Finding the biaxial strain in the (0001) plane that gives In2Ni3Cu (P-6m2) a chosen strain normal to the plane

We look for the biaxial strain in the (0001) plane that gives In2Ni3Cu (P-6m2) a strain normal to the plane of 0.6 %, to within 0.1 %. Each run is a PBEsol calculation in GPAW 26.7.0. For this search, the available settings are -1, -0.5, +0.5 and +1 %. Values in between cannot be calculated.

At -0.5 %, the first run gives 0.3 %. Here the result is too low. It is known that a crystal that is stretched in a plane usually gets thinner across it. Following this, we try -1 %. It yields 0.7 %. Close enough. The target of 0.6 % is reached, and the search ends after two runs. Exactly 0.6 % lies at about -0.875 %, interpolated between runs.